I am looking for a crystal among 11 crystals of space group Pm whose density is 3.6 g/cm³, within 0.4 g/cm³. Each candidate is calculated in turn with PBE in GPAW. The following table gives the known mean atomic mass for every candidate.

| candidate | mean atomic mass (u) |
|---|---|
| Al2RhRu | 64.5 |
| CsK3Cd2Hg2Sb4 | 113.6 |
| CoPtIr2Si4 | 93.8 |
| TiNiWMoGe8 | 80.6 |
| Li2SbH2Cl | 28.9 |
| Hf4W2C3N3 | 96.6 |
| TiNiPt2Si4 | 76.1 |
| Li2Al2Se3S | 42.1 |
| Ta2PtWGe4 | 128.9 |
| CoNiPt2Si4 | 77.5 |
| Si5Ge3 | 44.8 |

For crystals of space group Pm, earlier results suggest that a higher mean atomic mass mostly goes with a higher density, and the choice of candidates follows this.

1. I start with CoNiPt2Si4, which gives 9.4 g/cm³.
2. Above target. The next choice is Li2SbH2Cl, with a lower mean atomic mass of 28.9 u, giving 2.5 g/cm³.
3. The last two results, on a straight line, call for a mean atomic mass near 36.6 u. Li2Al2Se3S comes closest with 42.1 u and gives 3.0 g/cm³.
4. A linear estimate from the last two results gives a mean atomic mass of about 57.9 u. The closest remaining candidate is Al2RhRu (64.5 u). Its result is 7.9 g/cm³.
5. A straight line through the last two results puts the target at a mean atomic mass of about 44.8 u. Of those left, Si5Ge3 comes nearest (44.8 u). It gives 3.4 g/cm³.

That matches the target of 3.6 g/cm³, and the search stops after five runs.